The task in this entry is to find the pressure at which the mean nearest-neighbour distance of Al2Ru (I4/mmm) comes to 2.5233 Å, with a tolerance of 0.0030 Å. I use PBEsol in ABINIT 10.8.3. The available settings are limited to 0, 5, 10, 15 and 20 GPa. No other settings can be run.

I start at 0 GPa and obtain 2.5863 Å. Because pressure usually brings the atoms closer together, a value that is too high tells me which side to search. I choose 5 GPa and obtain 2.5663 Å. A straight line through the last two runs reaches the target at about 15.8 GPa. The nearest setting available is 15 GPa, which gives 2.5316 Å. That moved toward the target without reaching it. I continue in the same direction to 20 GPa and get 2.5162 Å. No available setting meets the target. The neighbouring settings 15 GPa and 20 GPa give results on either side of 2.5233 Å, and neither is close enough. I report 20 GPa as the closest, with 2.5162 Å, and estimate by linear interpolation that the target would be reached at about 17.7 GPa.

For reference, here are all the runs described so far, in the order they were made.

```
pressure (GPa)  mean nearest-neighbour distance (Å)
0                                            2.5863
5                                            2.5663
15                                           2.5316
20                                           2.5162
```